The task is to find the biaxial strain in the (10-10) plane at which Zn5Se2S3 (R3m) has a mean nearest-neighbour distance of 2.381 Å, within 0.002 Å. For this, calculations are made with Stillinger-Weber in LAMMPS. Runs are restricted to a fixed set of settings, namely -1.5, 0, +1.5 and +3 %.

To begin with, a calculation is made at 0 %. It gives 2.371 Å. The result obtained so far is too low. This can be corrected by using the fact that stretching a crystal usually moves its atoms apart. On that basis +1.5 % is chosen, giving 2.382 Å. The target is therefore met within the tolerance, and the search ends here after two runs. By interpolation between the runs, a value of exactly 2.381 Å is expected at about +1.36 %.